**Adjusting the strain along [0001] under uniaxial stress to bring Al2Cu2Au3Pd2 (P3m1) to a target density**

Search for the strain along [0001] under uniaxial stress that brings the density of Al2Cu2Au3Pd2 (P3m1) to 12.25 g/cm³, within 0.01 g/cm³, using PBEsol calculations in GPAW. The available settings are -0.75, 0, +0.75 and +1.5 %. No runs are possible between or beyond them.

Starting at +0.75 % gives 12.22 g/cm³. The result is too low, and stretching a crystal usually lowers its density. Moved to 0 % accordingly, which gives 12.25 g/cm³. Inside the tolerance, so search finished. Total: two runs.